### Search among crystals of space group Cmcm for a prescribed transverse speed of sound

Among 10 crystals of space group Cmcm, one with a transverse speed of sound of 1.5 km/s, within 0.1 km/s, is sought. The transverse speed of sound is calculated for one candidate at a time at the PET-OMAD-S level with UPET 0.3.1. Earlier calculations provide the volume per atom of every candidate, and these values are collected below.

| candidate | volume per atom (Å³) |
|---|---|
| YSi | 21.049 |
| ZrPt | 18.675 |
| TiNb2N3 | 10.071 |
| BaSn | 38.184 |
| TiAl2 | 15.806 |
| LiNbO3 | 13.799 |
| VAlO4 | 10.780 |
| MoO3 | 14.106 |
| TiSi2 | 13.915 |
| BaPb | 40.167 |

In previous results for crystals of space group Cmcm, the volume per atom and the transverse speed of sound tend to move in opposite directions, so a larger volume per atom is taken to indicate a lower transverse speed of sound when candidates are selected.

1. The first candidate, ZrPt, yields a transverse speed of sound of 2.0 km/s.
2. A larger volume per atom is sought next because the value is too high, and YSi, with a volume per atom of 21.049 Å³, gives 3.6 km/s.
3. Against the rule of thumb, YSi gives a value further from the target. The volume per atom is therefore not the only relevant factor, and further candidates are examined. A larger volume per atom is sought next because the value is too high, and BaSn, with a volume per atom of 38.184 Å³, gives 1.5 km/s.

With this value, the target of 1.5 km/s is reached, and this crystal was taken as the answer after three runs.